This search finds the pressure for which the mean nearest-neighbour distance of GaInSb2 (R3m) equals 2.71 Å within 0.01 Å. Calculations: PBE, VASP. We can only run the calculations at 0, 1.5, 3 and 6 GPa.

A first calculation at 0 GPa returns 2.74 Å. The current value is too high, and pressure usually brings the atoms closer together. We therefore try 3 GPa and get 2.68 Å.

A straight line through the last two points gives about 1.5 GPa. The nearest available setting is 1.5 GPa. It yields 2.71 Å. The value is close enough. The search ends after three runs.